At what biaxial strain in the (100) plane does the volume per atom of ZnCdBi4O12 (Pm) reach 13.88 Å³, within 0.03 Å³? Calculations with PET-OMat-S+D3(BJ) in UPET answer this. The choice of setting is limited to -1.6, -0.8, 0, +0.8 and +1.6 %.

At 0 %, the first result is 14.14 Å³. So far the result is too high. Since stretching a crystal usually gives it more volume, the search moves to −0.8 %. The value there is 14.01 Å³.

By a straight line through the last two results, the target lies at about −1.60 %. −1.6 % is the nearest setting that can be used. It gives 13.87 Å³. The search ends here, after three runs. The result is within the tolerance.